Choosing among crystals of space group R3m by elastic constant C12

We have 16 crystals of space group R3m. We look for one with an elastic constant C12 of 93.3 GPa, within 3.0 GPa. Each candidate is calculated separately with PET-MAD-S 1.6, using UPET 0.3.1. The table lists the mean nearest-neighbour distance for each candidate. These values come from earlier calculations.

| candidate | mean nearest-neighbour distance (Å) |
|---|---|
| GeSn6Pb9 | 2.870 |
| Zn5TeS4 | 2.356 |
| Ga4Sb2PN | 2.307 |
| Al4Ga4Sb7As | 2.608 |
| Li4CuAgP2 | 2.512 |
| Ti2Si3C5 | 1.913 |
| BaHfGeCl | 2.865 |
| Ga4InAs4N | 2.317 |
| B4As2PN | 1.857 |
| Cd2Hg6Te6SeS | 2.721 |
| CuGeAsTe | 2.452 |
| Al5As2P3 | 2.392 |
| Zn5Te4Se | 2.587 |
| Si5Sn3C6 | 1.957 |
| Li4MgHg2Ge | 2.766 |
| CdHgTeSe | 2.724 |

Among crystals of space group R3m, a larger mean nearest-neighbour distance mostly goes with a lower elastic constant C12. This is known from earlier results, and it guides our choice. The search begins with Cd2Hg6Te6SeS, which gives 32.8 GPa. We are too low. A crystal with a smaller mean nearest-neighbour distance should help. Ga4Sb2PN has 2.307 Å and gives 89.2 GPa. The value is below the target. The next candidate should have a smaller mean nearest-neighbour distance. We take Si5Sn3C6, whose mean nearest-neighbour distance is 1.957 Å. The result is 91.5 GPa. This is the crystal sought. We found it after three runs.